Screening crystals of space group R-3 for a chosen longitudinal speed of sound

Our goal is a crystal with a longitudinal speed of sound of 6.3 km/s, allowing 0.2 km/s either way. There are 11 crystals of space group R-3 to choose from, and each calculation, done with PBEsol in VASP, covers one of them.

Earlier calculations give the volume per atom for each candidate, as listed here.

| candidate | volume per atom (Å³) |
|---|---|
| MgGeO3 | 9.8 |
| LiTaO3 | 11.1 |
| Al6TeO12 | 9.1 |
| NaLiN2O6 | 10.8 |
| CdPtF6 | 13.9 |
| Hf3GeO8 | 10.6 |
| AlGaO3 | 9.1 |
| ZrCdO3 | 13.2 |
| TaNbAg2O6 | 11.9 |
| YAlO3 | 11.2 |
| NaNbO3 | 12.8 |

For crystals of space group R-3, earlier results show the volume per atom and the longitudinal speed of sound mostly moving in opposite directions, so a larger volume per atom suggests a lower longitudinal speed of sound. That guides our choice.

1. Starting with MgGeO3, we get 7.9 km/s.
2. Since the result exceeds the target, the next candidate has a larger volume per atom. This is LiTaO3 (11.1 Å³), which gives 4.5 km/s.
3. Using a linear estimate through the last two points, we aim for a volume per atom of about 10.4 Å³. That leads us to Hf3GeO8, with 10.6 Å³, and the result is 6.4 km/s.

This crystal fits the target, and the search is done.